I want the density of Mo3GeSnC3 (P3m1) to come to 7.667 g/cm³, within 0.040 g/cm³, and I search for the pressure that achieves this with PBE calculations in VASP. For this exercise, runs are possible at 0, 5, 10 and 20 GPa only.

I begin with 0 GPa, which yields 6.771 g/cm³. With the value too low, I look at what we know: pressure raises the density. This points me to 5 GPa, and that run gives 7.059 g/cm³.

Drawing a straight line through the last two results, I expect the target near 15.6 GPa. I run the closest available setting, 20 GPa, and get 7.653 g/cm³. The result lies within the tolerance, so I am done after three runs.